The task is to find which of 11 crystals that contain cadmium has an elastic constant C11 of 72 GPa, within 8 GPa. The elastic constant C11 is calculated for one candidate at a time, with MACE-MPA-0 in MACE. The mean nearest-neighbour distance of every candidate is known from earlier calculations. It is listed below.

| candidate | mean nearest-neighbour distance (Å) |
|---|---|
| Ti3Cd2O8 (R-3m) | 2.002 |
| ZnCd2N2 (I4/mmm) | 2.083 |
| TiCd2SnO6 (R3) | 2.043 |
| TiCdPd2 (P4/mmm) | 2.749 |
| MgCd2Ag4Sn (R-3m) | 2.886 |
| MgCdTe2 (P-3m1) | 3.022 |
| CdSnAsP (R3m) | 2.550 |
| Cd6Sb3As (R-3m) | 2.837 |
| ZnCdGePbO6 (R3) | 2.011 |
| CdS (rock salt) | 2.753 |
| ZnCd2Te3 (P3m1) | 2.785 |

Earlier results for crystals that contain cadmium show a trend. Those with a larger mean nearest-neighbour distance mostly have a lower elastic constant C11. This guides the choice. The rule applies only to crystals that contain cadmium. Ti3Cd2O8 is calculated first. Its elastic constant C11 is 251 GPa. That is too high. The next candidate has a larger mean nearest-neighbour distance. It is MgCd2Ag4Sn, with a mean nearest-neighbour distance of 2.886 Å. It gives 89 GPa. Drawn straight through the last two results, the line meets the target near 2.979 Å in mean nearest-neighbour distance. MgCdTe2 comes nearest of the rest, at 3.022 Å. The value is 71 GPa. The match is found. The search ends here, after three runs.